The task is to bring the lattice parameter a of Si2GeN4 (Pm) to 7.54 Å, within 0.01 Å, by changing the pressure. Each run is a PBE calculation in the unnamed plane-wave code. Only a fixed set of settings can be used. These are 0, 5, 10 and 20 GPa.

The first run, at 0 GPa, gives 7.81 Å.

The last run gives a value that is too high. The next setting follows from the fact that pressure usually shortens the lattice parameters. It is 10 GPa, and it gives 7.68 Å.

The linear estimate from the last two runs is about 20.8 GPa. The closest setting we can use is 20 GPa. There the result is 7.54 Å.

This meets the target. The search is over after three runs.